**Search among crystals that contain molybdenum for a crystal with a given effective hole mass**

Which of 12 crystals that contain molybdenum has an effective hole mass of 0.86 mₑ, within 0.02 mₑ? I calculate the effective hole mass candidate by candidate with optB88-vdW in CP2K. The crystal structures were relaxed beforehand with PBE+D3(BJ).

For each candidate the minimum direct gap is available from earlier calculations and is listed here.

<table>
<tr><th>candidate</th><th>minimum direct gap (eV)</th></tr>
<tr><td>WMoSe2S2 (Pm)</td><td>1.470</td></tr>
<tr><td>Mo4Se7S (P3m1)</td><td>0.968</td></tr>
<tr><td>WMoSe4 (Pmmn)</td><td>1.090</td></tr>
<tr><td>WMo2Se4S2 (Cm)</td><td>1.208</td></tr>
<tr><td>WMoTe2Se2 (P3m1)</td><td>1.190</td></tr>
<tr><td>Mo2SeS3 (P2_1/m)</td><td>1.343</td></tr>
<tr><td>Mo4SeS7 (P3m1)</td><td>1.216</td></tr>
<tr><td>WMoSe4 (Pmma)</td><td>1.081</td></tr>
<tr><td>MoTeSe (Pm)</td><td>1.090</td></tr>
<tr><td>WMoS4 (Pmma)</td><td>1.465</td></tr>
<tr><td>WMoSe4 (C2/m)</td><td>1.221</td></tr>
<tr><td>WMoS4 (P-6m2)</td><td>1.571</td></tr>
</table>

In earlier results for crystals that contain molybdenum, the ones with a larger minimum direct gap have mostly shown a smaller effective hole mass. This guides which candidate I try next.

I start with Mo2SeS3. Its effective hole mass comes out as 0.77 mₑ.

Too low. The next candidate has a smaller minimum direct gap: Mo4SeS7 (1.216 eV). The result is 0.96 mₑ.

A straight line through the last two results puts the target at a minimum direct gap of about 1.283 eV. Among the remaining candidates, WMoSe4 (C2/m) comes nearest (1.221 eV). It gives 0.86 mₑ.

This crystal is the one I was looking for, so the search ends here.